# Dependence of the density of CuSe (P6_3/mmc) on pressure

The aim is to find the pressure at which the density of CuSe (P6_3/mmc) reaches 6.32 g/cm³, within 0.03 g/cm³. Calculations with PET-OMAD-S in UPET are used to answer this. Calculations are available only at 0, 3, 6 and 9 GPa, so the question can be answered only for these settings.

At 0 GPa, the initial calculation yields 6.11 g/cm³. Given that pressure raises the density, and that the present value is too low, the setting 6 GPa follows. Its result is 6.54 g/cm³. Drawing a straight line through the two most recent results puts the target near 2.9 GPa. The closest setting that can be used, 3 GPa, yields 6.33 g/cm³. Since the target of 6.32 g/cm³ is met within the tolerance, the search stops here.